Using PBE in VASP 6.6.1, I vary the share of Cd replaced by Ga until the mean nearest-neighbour distance of NaCd3 (Fm-3m) is 3.117 Å to within 0.008 Å. My runs have to be done at one of 0, 33.3, 66.7 and 100 %.

Run 1 at 33.3 %: 3.080 Å.
That falls short of the target. I needed a second point to see the direction and took 0 %: 3.118 Å.
Good enough: the result is within tolerance, and I made two runs in total.